Finding the shear strain between [110] and [001] that gives NiSi2 (fluorite) the wanted maximum zone-centre phonon frequency without LO shift

The question is at which shear strain between [110] and [001] the maximum zone-centre phonon frequency without LO shift of NiSi2 (fluorite) reaches 320.3 cm⁻¹, within 1.0 cm⁻¹. I answered it with optB88-vdW calculations in VASP. Keep in mind that runs are only possible at 0, +2.25, +4.5 and +6.75 %, so the answer has to be one of those settings.

At 0 %, the first calculation comes out at 300.3 cm⁻¹. Since the first run used an extreme setting and its value was too low, the search can only move one way from there. The next run, with +2.25 %, gave 309.0 cm⁻¹. The linear estimate from the last two runs is about +5.2 %. I used the nearest available setting, +4.5 %, and got 317.0 cm⁻¹. That was a step in the right direction but too small. At +6.75 %, further on, the result is 324.1 cm⁻¹. So the search ends without a match. The results for +4.5 % and +6.75 % bracket 320.3 cm⁻¹, but both are outside the tolerance. The nearest is +4.5 % at 317.0 cm⁻¹, and a linear interpolation suggests the target would be reached at about +5.5 %.